I need the share of In replaced by Al at which ScIn2N3 (Cc) has a band gap of 2.74 eV, with a tolerance of 0.08 eV. To find it I ran PBE calculations in GPAW at several settings. My runs are limited to 0, 25, 50, 75 and 100 %.

Starting point: 100 %, with a result of 2.94 eV.

The first run was at the end of the setting range, and its value was too high. With only one direction left, I moved to 50 %, which gave 2.10 eV.

The target lies between the results at 50 % and 100 %, so I ran 75 % next. It gives 2.71 eV.

This value is acceptable, and I stopped the search.

Exactly 2.74 eV would need about 78.3 %, interpolated between the runs.